### Setting the lattice parameter a of InN (wurtzite) by pressure

At which pressure does the lattice parameter a of InN (wurtzite) reach 3.5230 Å, within 0.0020 Å? PET-MAD-S 1.6 calculations in UPET 0.3.1 are used to find out. Runs are available only at 0, 1.5, 3 and 4.5 GPa.

The search starts at 0 GPa, where the value is 3.5460 Å. The last result is too high. Given that pressure usually shortens the lattice parameters, the search continues with 3 GPa. The result there is 3.5229 Å. This is within the tolerance, and the search ends. By interpolation between runs, a value of exactly 3.5230 Å corresponds to about 2.99 GPa.